Using PBEsol in Quantum ESPRESSO 7.5, we will search for the biaxial strain in the (0001) plane at which the elastic constant C44 of AlN (wurtzite) comes to 106.8 GPa, allowing a deviation of 0.5 GPa. For this question, the allowed settings are -1, 0, +1 and +2 %. A run at any other setting is not possible.

As a first run, we take 0 %. This gives 110.8 GPa. That is too high. With only one run, we do not yet know which way to go, so a second run is made at +2 %. It gives 117.7 GPa. Next, we draw a straight line through the last two points. It meets the target near −1.2 %, so we run at −1 %, the closest setting, and get 106.8 GPa. This result is close enough to the target of 106.8 GPa, and the search stops here after three runs.

To keep track of what we did, the next table gathers each run in the order it was made.

| strain (%) | C44 (GPa) |
|---|---|
| 0 | 110.8 |
| 2 | 117.7 |
| −1 | 106.8 |